NaCl (rock salt): finding the share of Cl replaced by Br that gives a chosen band gap

Which share of Cl replaced by Br brings the band gap of NaCl (rock salt) to 5.02 eV, within 0.05 eV? Calculations with PBE, carried out in FLEUR MaX-R8.1, settle this. Only the settings 0, 25, 50, 75 and 100 % can be computed.

Starting at 100 %, we obtain 4.09 eV. The opening run sat at one end of the range of settings. Its value is too low. This leaves only the settings on one side. The search continues with 75 %, which yields 4.28 eV. The target is still ahead. The next setting, 50 %, gives 4.48 eV. The direction was right, but the step was too short. At 0 %, further along, the value is 5.02 eV. This lies within the tolerance. The search ends here.